The aim is to find the biaxial strain in the (0001) plane at which the band gap of Ga2O3 (R-3c) reaches 2.11 eV, within 0.01 eV. Calculations with LDA in CP2K are used to answer this. The atomic positions and cell shapes were optimized in advance with another method, PBE. Calculations are available only at the settings -1, -0.5, 0, +0.5 and +1 %.

The search begins at −1 %, where the result is 2.32 eV. First run: extreme setting, value too high. Only the settings on one side remain, so 0 % comes next. Result: 2.18 eV. A straight line fitted to the previous two runs crosses the target at about +0.50 %. The next calculation uses the closest available setting, +0.5 %, and yields 2.10 eV. This meets the target of 2.11 eV within the tolerance, and the search concludes after three runs.